Sheets that contain bromine: selection by minimum direct gap

The search covers 9 sheets that contain bromine, with the goal of a minimum direct gap of 2.950 eV to within 0.080 eV. Candidates are calculated one by one with LDA as implemented in VASP 6.6.1.

The table below lists the mean nearest-neighbour distance of each candidate, taken from earlier calculations.

| candidate | form | mean nearest-neighbour distance (Å) |
|---|---|---|
| TiBrN | single layer | 2.1737 |
| CdBr2 | turned 180°, Br over Cd | 2.7426 |
| Sb2IBrO2 | 2 layers | 2.5494 |
| TiPbBr6 | single layer | 2.5424 |
| SbSBr | single layer | 2.7379 |
| BiSBr | single layer | 2.8070 |
| GaSBr | single layer | 2.4264 |
| LuSBr | single layer | 2.6386 |
| HgBr2 | single layer | 2.6117 |

Earlier results for sheets that contain bromine indicate that the mean nearest-neighbour distance and the minimum direct gap mostly rise together. Candidates with a larger mean nearest-neighbour distance are therefore expected to have a larger minimum direct gap.

The first calculation is made for TiBrN and yields 0.460 eV.

Since the result is below the target, a crystal with a larger mean nearest-neighbour distance is chosen next. This is CdBr2, whose mean nearest-neighbour distance is 2.7426 Å, and its result is 2.966 eV.

Since this result is within the tolerance of the target value, the search among the candidates is complete.